Data for crystals of four elements: locating a given maximum zone-centre phonon frequency without LO shift

Which of 15 crystals of four elements has a maximum zone-centre phonon frequency without LO shift of 562.1 cm⁻¹, within 30.0 cm⁻¹? To answer this, the maximum zone-centre phonon frequency without LO shift is calculated for one candidate at a time with MACE-MPA-0 in MACE 0.3.16.

Values of the mean nearest-neighbour distance for all candidates, obtained in earlier calculations, are collected in the table below.

```
candidate    structure  mean nearest-neighbour distance (Å)
Zr3Al3Cu2Pt      P-62m                                 2.63
In3Ag3SnSb        Pmm2                                 2.98
La2TiPbO6       P4/mmm                                 2.17
Li4AlAgPt2        R-3m                                 2.56
GaB2AsN4            Pm                                 1.68
AlInB2N4         P-4m2                                 1.74
Ti2Nb2VN5          R3m                                 2.11
InAgAuPd         F-43m                                 2.86
MgInAu2Sn        P-6m2                                 2.81
Ti3WSi2Ge2        Pmmm                                 2.59
GeSnPb5C5           Cm                                 2.30
MgZrAl2O6          R32                                 1.93
Sc2BiIO4        P4/mmm                                 2.22
Hf4ZnAl6Ag        C2/m                                 2.76
LiTlSnSb2        P-4m2                                 3.00
```

Earlier results for crystals of four elements show that those with a larger mean nearest-neighbour distance mostly have a lower maximum zone-centre phonon frequency without LO shift. This trend, which holds for crystals of four elements, guides the choice of candidates.

The first calculation, for Sc2BiIO4, yields 492.3 cm⁻¹. The result is below the target, which points to a crystal with a smaller mean nearest-neighbour distance. Ti2Nb2VN5, whose mean nearest-neighbour distance is 2.11 Å, gives 558.6 cm⁻¹. This crystal matches the target within the tolerance and is the one sought.